# Setting the lattice parameter a of VC (rock salt) by varying the pressure

At which pressure does the lattice parameter a of VC (rock salt) come to 4.0881 Å, within 0.0020 Å? This question is answered here with LDA calculations in VASP. Only the settings 0, 3, 6 and 12 GPa were available for the runs.

The first run, at 0 GPa, gives 4.0990 Å.

Physics gives a clear hint here: pressure usually shortens the lattice parameters. With the value too high, the next setting to try was 6 GPa, and it produced 4.0761 Å.

A straight line through the last two runs reaches the target at about 2.9 GPa, so the next run was made at the nearest available setting, 3 GPa, which gives 4.0873 Å.

This value is sufficiently close to the target, and so no further runs were needed.